The task was to find the strain along [010] under uniaxial stress that brought the band gap of Ba2TiSnO6 (Amm2) to 2.109 eV, within 0.008 eV. Each run was a PBEsol calculation done in GPAW. We restricted ourselves to -1.5, 0, +1.5 and +3 %, because no calculations could be carried out at any other setting.

At 0 %, the first calculation gave 2.165 eV.

The value was above the target, but a single run did not show the direction to move in. We tried +1.5 % next and got 2.106 eV.

Since this was close enough to the target of 2.109 eV, no further runs were needed.

An interpolation between the runs put the exact value of 2.109 eV at about +1.42 %.